Which of 11 crystals of space group P3m1 that contain silicon has an elastic constant C12 of 29.8 GPa, to within 7.0 GPa? To find out, the elastic constant C12 is calculated for one candidate at a time with PET-OMat-S in UPET. The formation energy of every candidate is known from earlier calculations and is listed here.

```
candidate     formation energy (eV/atom)
CaAl2SiPb                        -0.1368
Co3Ni5Si2Ge2                     -0.3211
TaWSi2C4                          0.1231
KNaSi7                            0.2339
CoNi2PtSi2                       -0.4836
SrAlCdSi2                        -0.1183
HfSi5SnC5                         0.1272
TiCo6Si3Sn3                      -0.2255
Ni2Ru2SiGe                       -0.2736
Li18Si3Sn5                       -0.3115
TaSi2SnC2                         0.1814
```

Earlier results for crystals of space group P3m1 that contain silicon show that those with a higher formation energy mostly have a lower elastic constant C12, which helps to guide the choice.

The search opens with TiCo6Si3Sn3, and the result is 95.3 GPa.

To bring the value down, the next choice has a higher formation energy: SrAlCdSi2, at -0.1183 eV/atom, giving 31.3 GPa.

With that result, the search has found its crystal, after two runs.